The goal is to find, among 13 crystals that contain platinum, one with a net spin moment per atom of 2.1 μB to within 0.1 μB. We compute the net spin moment per atom candidate by candidate, using r2SCAN in Quantum ESPRESSO. One thing to keep in mind is that the structures were relaxed beforehand with a different method, PBE.

Earlier calculations have the density of states near the Fermi level for all the candidates, listed below.

| candidate | DOS within 0.2 eV of the Fermi level (states/eV per atom) |
|---|---|
| MnFeNiPt (Pmmm) | 0.5 |
| Fe3NiPdPt (Pmm2) | 0.5 |
| Fe2Ni3Pt3 (Cmmm) | 0.5 |
| FeCo3Ni3Pt (P4mm) | 0.8 |
| MnCoPt (P3m1) | 0.7 |
| FeCoNiPt (Pmmm) | 0.6 |
| MnFePt6 (P4/mmm) | 0.5 |
| CoNi6Pt (P4/mmm) | 1.2 |
| CoCuPt (P3m1) | 0.8 |
| MnFeCo3Pt3 (P4mm) | 0.7 |
| MnFe3Pd2Pt2 (P4mm) | 0.6 |
| FeNi6Pt (P4/mmm) | 1.1 |
| FePt5 (P-3m1) | 1.0 |

Because earlier results for crystals that contain platinum show a higher density of states near the Fermi level mostly paired with a smaller net spin moment per atom, the density of states near the Fermi level guides which candidate to try.

We start with CoCuPt, whose net spin moment per atom comes out as 0.7 μB.

The result lies below the target. The next candidate therefore has a lower density of states near the Fermi level, namely MnFeNiPt at 0.5 states/eV per atom, and gives 2.1 μB.

This is the crystal that meets 2.1 μB, and we stop.